We want to find the biaxial strain in the (10-10) plane at which SiC (P3m1) has a volume per atom of 10.24 Å³, with a tolerance of 0.01 Å³. To do this, we run r2SCAN calculations in VASP at several settings. The available settings are -0.5, 0, +0.5 and +1 %. Any answer therefore has to be one of these values.

Our first calculation is at 0 %. The result is 10.32 Å³.

The result so far is too high. Since stretching a crystal usually gives it more volume, the next setting should lie on the side that corrects this, so we ran −0.5 %, which gave 10.24 Å³.

That is close enough to the target of 10.24 Å³, and no further runs were needed. In total the search took two runs.